## The biaxial strain in the (001) plane needed for a given minimum direct gap of KLaZr2O6 (I-42m)

Calculations with PBEsol in SIESTA are used to find at which biaxial strain in the (001) plane the minimum direct gap of KLaZr2O6 (I-42m) equals 3.437 eV, within 0.030 eV. The crystal structures had been relaxed with r2SCAN before these calculations. Calculations are available only at -2.4, -1.2, 0, +1.2 and +2.4 %.

The first run, at 0 %, gives 3.550 eV. As the value exceeds the target and the direction is not yet known, the next run is at +1.2 %. It gives 3.418 eV. The result is within the tolerance, and with that the search is complete after two runs.